## Which of the crystals that contain tin has the wanted effective electron mass?

This example searches 11 crystals that contain tin for an effective electron mass of 0.183 mₑ, within 0.020 mₑ. Using Quantum ESPRESSO with PBE, we calculate the candidates one by one.

The following table shows the minimum direct gap of the candidates, as found in earlier calculations.

```
candidate,structure,minimum direct gap (eV)
HfSnS4,I-4,1.642
GeSn3O8,Cmmm,0.635
HfSnO4,P-4m2,1.879
MgSnC2N4,C2/m,1.125
SiGe3Sn2N8,C2,1.205
MgSnN2,I-42d,1.001
HfSi2SnO8,I-4m2,2.613
CsSnI3,P4/mbm,0.630
CsRbSnCl6,F-43m,2.506
Hf2GeSnO8,Cmm2,2.316
TiSi2SnO8,Pmmm,1.377
```

Among crystals that contain tin, earlier results show a general pattern: where the minimum direct gap is larger, the effective electron mass is mostly larger as well. This helps guide the search. First we calculate HfSnO4 and obtain 0.281 mₑ. Too high. HfSnS4, with a smaller minimum direct gap of 1.642 eV, comes next. It yields 0.624 mₑ. The result for HfSnS4 moved away from the target, against the rule of thumb. So the minimum direct gap is not all that counts. The search continues. As the value exceeded the target, the next candidate was CsSnI3, whose minimum direct gap was smaller at 0.630 eV. The result was 0.128 mₑ. A linear estimate from the two most recent results suggests a minimum direct gap of roughly 0.742 eV. The closest candidate left is GeSn3O8, at 0.635 eV, which yields 0.166 mₑ. Since the result lies within the tolerance of the target, this is the crystal we were searching for.